Screening crystals of space group P3m1 that contain carbon for a given elastic constant C11

Which of 14 crystals of space group P3m1 that contain carbon has an elastic constant C11 of 396 GPa, within 10 GPa? We answer this by calculating the elastic constant C11 of one candidate after another with PBE in GPAW. Earlier calculations give the volume per atom for every candidate, as listed in the following table.

| candidate | volume per atom (Å³) |
|---|---|
| Ge4SnC | 21.88 |
| Al2CS | 15.79 |
| SiSnC2 | 13.38 |
| SiC2 | 9.05 |
| TaNbC | 14.05 |
| TiWC | 12.63 |
| Si3GeC4 | 10.99 |
| TiSi3C4 | 11.21 |
| Li3LaSeC | 16.08 |
| HfSiC2 | 13.36 |
| TaSiC2 | 12.44 |
| ZrWC | 14.45 |
| Si3SnC4 | 11.92 |
| Si3PbC4 | 12.36 |

Earlier results for crystals of space group P3m1 that contain carbon link a larger volume per atom to a lower elastic constant C11 in most cases, and the candidates are chosen accordingly. As the first candidate, SiC2 has an elastic constant C11 of 482 GPa. The value is too high. We therefore turn to Si3GeC4, whose volume per atom is larger at 10.99 Å³, and obtain 458 GPa. A straight line through the last two results puts the target at a volume per atom of about 16.00 Å³. Of the remaining candidates, Li3LaSeC comes nearest (16.08 Å³), and it gives 111 GPa. Linear estimation from the last two results points to a volume per atom of about 11.90 Å³. We take Si3SnC4, whose volume per atom of 11.92 Å³ is the closest available, and obtain 389 GPa. This crystal meets the target, and no further candidates are examined.